We are looking among 9 crystals that contain caesium for one with a Grüneisen parameter of 1.221, give or take 0.020. Candidates are calculated one by one with PBEsol in VASP. Here is the bulk modulus of each candidate, taken from earlier calculations:

| candidate | bulk modulus (GPa) |
|---|---|
| CsK3Br4 (Pm-3m) | 14.29 |
| CsRb2Cl3 (P-3m1) | 19.48 |
| CsRb3Pd2C4 (Cm) | 34.21 |
| CsRb3Br4 (Pm-3m) | 13.58 |
| Cs3RbPd2C4 (Cm) | 33.18 |
| CsYS2 (R-3m) | 45.78 |
| Cs3RbCl4 (Pm-3m) | 15.20 |
| Cs2PdC2 (P-3m1) | 33.00 |
| Cs2NaYF6 (Fm-3m) | 36.61 |

For crystals that contain caesium, earlier results point to a trend: as the bulk modulus goes up, the Grüneisen parameter mostly goes down. So a higher bulk modulus suggests a smaller Grüneisen parameter, and we pick accordingly. First up is CsK3Br4, with a Grüneisen parameter of 1.713. That is too high, so we move to a crystal with a higher bulk modulus: Cs2PdC2, at 33.00 GPa. It gives 1.226. That matches the target of 1.221, and the search ends with this crystal.